Crystals that contain aluminium: search for a given band gap

To find which of 11 crystals that contain aluminium reaches a band gap of 1.29 eV within 0.07 eV, we ran LDA calculations in PySCF, one candidate at a time. The crystal structures had been relaxed with PBE before these calculations.

The mean atomic mass was already known for every candidate and is listed below.

\begin{tabular}{lr}
\hline
candidate & mean atomic mass (u) \\
\hline
Al3GaIn2N6 (P31m) & 38.70 \\
Al2SbAs (P-4m2) & 62.66 \\
AlGaSbN (Pmc2\_1) & 58.12 \\
K2AlAgCl6 (Fm-3m) & 42.57 \\
LiAlO2 (P3m1) & 16.48 \\
AlIn2As2P (Cm) & 72.91 \\
YAlO3 (R32) & 32.78 \\
Al8GaInP10 (Pm) & 35.51 \\
EuAl2Si2 (P-3m1) & 52.42 \\
AlGa2P2N (P3m1) & 40.40 \\
ScAlInN3 (P3m1) & 38.13 \\
\hline
\end{tabular}

Earlier results for crystals that contain aluminium showed that those with a higher mean atomic mass mostly have a smaller band gap. This guided the choice of candidates.

For EuAl2Si2, the first candidate, the result was 0.00 eV. This was too low, so a crystal with a lower mean atomic mass came next: Al8GaInP10, whose mean atomic mass is 35.51 u. It gave 1.30 eV. That matched the target of 1.29 eV, and no further crystals were checked.